Using WC in SIESTA 5.4.2, we look for the share of Ca replaced by Ba that brings the effective electron mass of CaClF (P4/nmm) to 0.697 mₑ, within 0.006 mₑ. Keep in mind, though, that runs are possible at 0, 25, 75 and 100 % and nowhere in between.

Beginning at 75 %, the result is 0.617 mₑ.

We're too low, and we need a second point to see the trend, so we run at 0 %. The result is 0.699 mₑ.

So we have hit the target of 0.697 mₑ within the tolerance, and it took two runs in total.